This study searches 12 crystals of space group P-6m2 that contain hydrogen for a density of 3.8 g/cm³ within 0.2 g/cm³. Each candidate is evaluated in turn with PBE as implemented in VASP. Known values of the mean atomic mass for all candidates are summarised as follows.

| candidate | mean atomic mass (u) |
|---|---|
| ZrH4 | 19.1 |
| NaCuH2 | 22.1 |
| Sn5H | 99.1 |
| Hf3H | 134.1 |
| LiH5 | 2.0 |
| AlH6 | 4.7 |
| SnH5 | 20.6 |
| ZnH2 | 22.5 |
| Be8H | 8.1 |
| MoH3 | 24.7 |
| NaH2 | 8.3 |
| KSiH | 22.7 |

In the case of crystals of space group P-6m2 that contain hydrogen, earlier work shows that a higher mean atomic mass is largely associated with a higher density, and the search is steered accordingly.

The first candidate, LiH5, gives a density of 0.7 g/cm³.

As this falls short of the target, a crystal with a higher mean atomic mass is chosen next: MoH3, with 24.7 u, which gives 5.9 g/cm³.

A straight line through the last two results places the target at a mean atomic mass of about 15.5 u. Of the remaining candidates, ZrH4 (19.1 u) comes closest and gives 3.9 g/cm³.

As this matches the target within the tolerance, the crystal sought has been found and the search terminates.